Which of 13 crystals that contain indium has a minimum direct gap of 3.394 eV, within 0.100 eV? We calculate the minimum direct gap for one candidate at a time. Each run uses r2SCAN in VASP.

The table below lists the candidates with their known mean atomic mass.

```
candidate          mean atomic mass (u)
Sc2Hf2InN5 (R-3m)                  63.2
In2H2C (I-4m2)                     48.7
ZnIn4As4S (R3m)                    85.6
GaIn2N3 (I4/mmm)                   56.9
In5PS4Cl2 (Amm2)                   67.0
YSc2InN4 (Pmm2)                    43.7
Al2GaInN4 (Amm2)                   36.8
Sc2GaInS6 (R3)                     46.7
ScInAg2S4 (P2/m)                   63.0
AlInS3 (R-3)                       47.6
MgAlInO4 (Imma)                    32.9
CaZrIn2O6 (R32)                    45.7
In2SbP (P-4m2)                     95.6
```

Among crystals that contain indium, a higher mean atomic mass mostly goes with a smaller minimum direct gap. This is known from earlier results. It guides the choice of candidates.

We begin with GaIn2N3, which gives 1.366 eV. The last result is too low. We therefore try Al2GaInN4, whose mean atomic mass of 36.8 u is lower. This gives 2.131 eV. We are below the target. Next is MgAlInO4, with a lower mean atomic mass of 32.9 u. Its result is 3.382 eV. The tolerance is met. We have found the crystal we were looking for.